# Adjusting biaxial strain in the (001) plane to reach a set density for Sc3InN4 (Pmm2)

This section looks for the biaxial strain in the (001) plane at which the density of Sc3InN4 (Pmm2) is 4.52 g/cm³, within 0.01 g/cm³. All runs use r2SCAN in VASP 6.6.1. The accessible settings are limited to 0, +1, +2 and +3 %, and no intermediate values can be run.

The search starts at 0 %, which gives 4.59 g/cm³. It is known that stretching a crystal usually lowers its density. With the current value too high, the search moves to +1 %, and the run returns 4.56 g/cm³.

The last two runs, joined by a straight line, put the target near +2.3 %. +2 % is the closest available setting and gives 4.52 g/cm³. That result lies within the tolerance, so the search stops here after three runs.